The task is to find, among 15 crystals that contain carbon, one whose mean nearest-neighbour distance is 1.55 Å to within 0.04 Å. Each candidate is calculated in turn with rSCAN in GPAW. To guide the search we use the mean atomic mass, already known for each candidate and listed below.

| candidate | structure | mean atomic mass (u) |
|---|---|---|
| Si4GeC3 | P-43m | 27.63 |
| Hf2TiC3 | I4/mmm | 73.48 |
| TaVC2 | R-3m | 63.98 |
| SrLi4TeC | R3m | 36.43 |
| Ta3Nb3As4C2 | P-3m1 | 95.44 |
| SnC | rock salt | 65.36 |
| Ge3C5 | P-43m | 34.74 |
| Ti2WMoCN | Imm2 | 66.92 |
| Li2CN2 | I4/mmm | 10.78 |
| YC6 | Pm-3m | 23.00 |
| NaTi2SbC | P4/mmm | 50.50 |
| V2GeC | R3m | 46.63 |
| NbC | WC type | 52.46 |
| Si5C | P3m1 | 25.41 |
| GeC | rock salt | 42.32 |

For crystals that contain carbon, earlier results give a useful rule: the mean atomic mass and the mean nearest-neighbour distance mostly rise together, so a higher mean atomic mass points to a larger mean nearest-neighbour distance. We let this guide the search.

Our first calculation is for TaVC2, with a result of 2.14 Å.

Since we are above the target, we move to a lower mean atomic mass. The candidate is YC6 (23.00 u), and it gives 1.53 Å.

That is within the tolerance, so this crystal is the one we wanted.